We search for the strain along [001] under uniaxial stress that brings the volume per atom of WMo2Si6 (C222) to 13.19 Å³ within 0.01 Å³, using r2SCAN in VASP. The available runs cover -2.4, -1.6, -0.8 and 0 % and no settings in between.

We start at 0 % and obtain 13.33 Å³. The current result is too high, and stretching a crystal usually gives it more volume. The search therefore tries −0.8 % next and obtains 13.28 Å³. A linear estimate from the last two results points to roughly −2.24 %, so the next run goes to −2.4 %, the closest available setting, and returns 13.18 Å³. That result meets the tolerance, and the search ends after three runs.